Band gap of ZrSiC2 (R3m) as a function of biaxial strain in the (0001) plane

For ZrSiC2 (R3m), the biaxial strain in the (0001) plane is sought at which the band gap equals 1.48 eV to within 0.01 eV. Each run uses G0W0@PBEsol in VASP 6.6.1. The structures used here had been relaxed with PBE in a previous step. Calculations are available only at 0, +1.5, +3 and +4.5 %.

A first calculation at 0 % gives 1.39 eV. The first run sat at the limit of the available settings and fell short of the target. The next run, with +3 %, gives 1.57 eV. From a linear estimate through the last two points, the target lies at about +1.5 %. The run at the nearest available setting, +1.5 %, gives 1.48 eV. The target value 1.48 eV is reached within the tolerance, which ends the search.